**Finding the pressure that gives K (bcc) the wanted volume per atom**

Question: at which pressure does K (bcc) reach a volume per atom of 61.2 Å³, to within 0.7 Å³? The answer comes from PBE calculations run in VASP 6.6.1. Keep in mind that results exist only at 1, 2, 3 and 4 GPa.

A first calculation at 4 GPa comes out at 46.3 Å³.

The value so far is too low. Since pressure lowers the volume per atom, the next setting to try is 2 GPa, which gives 54.1 Å³.

A linear estimate from the last two runs points to about 0.2 GPa. We use 1 GPa, the closest setting available, and get 60.8 Å³.

This lands within the tolerance around the target of 61.2 Å³, so no further runs are needed.